## Search over biaxial strain in the (010) plane for a chosen in-plane stress of Pb2SeSO6 (Pm)

The target was an in-plane stress of 1.094 GPa for Pb2SeSO6 (Pm), within 0.200 GPa, reached by varying the biaxial strain in the (010) plane. The calculations used PBEsol in Quantum ESPRESSO. Runs were possible only at -2, -1, +1 and +2 %.

Run 1 was made at +2 % and gave 1.870 GPa. The value so far was too high. Since more stretching needs more tensile stress, the next run used +1 %, which gave 1.010 GPa. As this lay within the tolerance, the search stopped here, having used two runs.